Searching among films that contain lead for a wanted electron affinity

Using PBE in VASP, we calculate the electron affinity of 13 films that contain lead one by one until a value of 2.308 eV, within 0.070 eV, turns up.

From earlier calculations, the band gap of each candidate is already known:

<table>
<tr><th>candidate</th><th>crystal structure</th><th>film</th><th>band gap (eV)</th></tr>
<tr><td>SrZrTiPbO6(100)</td><td>I-4</td><td>11.4 Å</td><td>2.559</td></tr>
<tr><td>TiSnPb2O6(010)</td><td>Amm2</td><td>8.0 Å</td><td>2.215</td></tr>
<tr><td>Sn4PbSe5(100)</td><td>I4/mmm</td><td>4.3 Å</td><td>1.241</td></tr>
<tr><td>PbCO3(010)</td><td>Pnma</td><td>5.2 Å</td><td>3.759</td></tr>
<tr><td>PbSnS2(10-10)</td><td>R-3m</td><td>7.3 Å</td><td>0.824</td></tr>
<tr><td>GePb(110)</td><td>zinc blende</td><td>4.6 Å</td><td>0.315</td></tr>
<tr><td>MgPbO2(100)</td><td>P4/nmm</td><td>9.6 Å</td><td>1.385</td></tr>
<tr><td>SnPbTeS(100)</td><td>Pmmn</td><td>4.4 Å</td><td>0.644</td></tr>
<tr><td>CaPbO2(100)</td><td>Pmma</td><td>7.4 Å</td><td>1.463</td></tr>
<tr><td>PbS(001)</td><td>rock salt</td><td>15.1 Å</td><td>0.873</td></tr>
<tr><td>MgPbTeSe(11-20)</td><td>R3m</td><td>6.4 Å</td><td>0.788</td></tr>
<tr><td>PbF2(010)</td><td>Pnma</td><td>7.8 Å</td><td>4.392</td></tr>
<tr><td>SnPbO2(11-20)</td><td>R3m</td><td>3.8 Å</td><td>2.107</td></tr>
</table>

Earlier results for films that contain lead show that those with a larger band gap mostly have a smaller electron affinity. We use this to guide the choice.

Candidate one: SnPbTeS(100). Result: 3.454 eV.

That result is too high, so a crystal with a larger band gap comes next: SrZrTiPbO6(100), whose band gap is 2.559 eV. It gives 3.297 eV.

The last value is too high. A larger band gap points to PbF2(010), at 4.392 eV, which gives 2.326 eV.

The value is within the tolerance, so the search ends with this crystal after three runs.